The question here is which strain along [010] under uniaxial stress gives Ge3Sn5 (Cm) a volume per atom of 30.25 Å³, within 0.02 Å³. I calculated it with PBEsol in GPAW 26.7.0. The only settings available for runs are 0, +1, +2 and +3 %.

I began with 0 % and got 29.95 Å³. The result so far is too low. Since stretching a crystal usually gives it more volume, I moved to +1 %, which gives 30.10 Å³. From a linear estimate over the last two runs, the target should be near +2.0 %. The nearest setting I can use is +2 %: 30.24 Å³. That is within the tolerance, so the search ends here.

For reference, I have collected all of these runs below in the order I ran them.

| strain (%) | volume per atom (Å³) |
|---|---|
| 0 | 29.95 |
| 1 | 30.10 |
| 2 | 30.24 |